Target: a minimum direct gap of 2.149 eV ± 0.005 eV for Li3AgH8N4 (I-4). The setting varied is biaxial strain in the (001) plane, and each run is a PBEsol calculation in VASP. The available settings are limited to -3, -1.5, 0, +1.5 and +3 %.

Starting at 0 %, the value obtained is 2.100 eV.

Too low so far. To establish the direction, a second point is taken at −3 %, which yields 2.149 eV. This meets the target within the tolerance, and the search finished after two runs.